Finding the biaxial strain in the (100) plane at which Ni2PtIrSi4 (Pm) reaches a target density

We determine at what biaxial strain in the (100) plane the density of Ni2PtIrSi4 (Pm) comes to 9.88 g/cm³ within a tolerance of 0.03 g/cm³. The calculations are carried out with PBEsol in VASP. Within the present set of calculations, the setting can take only the values -2.4, -1.2, 0, +1.2 and +2.4 %, and values in between are not accessible.

At +2.4 %, the starting point of the search, the result is 9.37 g/cm³.

As the current result is too low and stretching a crystal usually lowers its density, the search continues on the side this indicates, with +1.2 %. That run gives 9.50 g/cm³.

From a straight line through the last two points, the target should lie at about -2.3 %. The closest setting that can be used is -2.4 %, which yields 9.89 g/cm³.

The result therefore agrees with the target of 9.88 g/cm³ within the tolerance, and no further runs are needed.